To find which of 10 crystals of space group P6_3/mmc comes within 0.08 eV of a minimum direct gap of 1.72 eV, I ran revPBE in SIESTA for one candidate at a time. Below is the mean nearest-neighbour distance of each candidate, taken from earlier calculations.

| candidate | mean nearest-neighbour distance (Å) |
|---|---|
| K3P | 3.356 |
| AlBiO3 | 2.001 |
| CuScO2 | 1.941 |
| NaNbS2 | 2.610 |
| ScN | 2.165 |
| K3Sb | 3.605 |
| Hf2SN2 | 2.272 |
| SrTiO3 | 2.117 |
| Si | 2.380 |
| LuAlO3 | 1.955 |

For crystals of space group P6_3/mmc, earlier results show a smaller minimum direct gap mostly in those with a larger mean nearest-neighbour distance. The search follows this.

1. I started with K3Sb. Its minimum direct gap comes out as 0.49 eV.
2. Since the value is too low, the next choice is NaNbS2, whose mean nearest-neighbour distance is smaller at 2.610 Å. The result is 1.34 eV.
3. The last two results give a linear estimate of about 2.165 Å for the mean nearest-neighbour distance. Among the remaining candidates, ScN is nearest at 2.165 Å. It gives 1.21 eV.
4. Contrary to expectation from mean nearest-neighbour distance, the result for ScN lies further from the target. The search continues with another candidate. Since the value is too low, the next choice is CuScO2, whose mean nearest-neighbour distance is smaller at 1.941 Å. The result is 2.49 eV.
5. A linear estimate through the last two results puts the mean nearest-neighbour distance at about 2.076 Å. The nearest remaining crystal, SrTiO3 at 2.117 Å, gives 1.76 eV.

This is the crystal in question. The search is finished after five runs.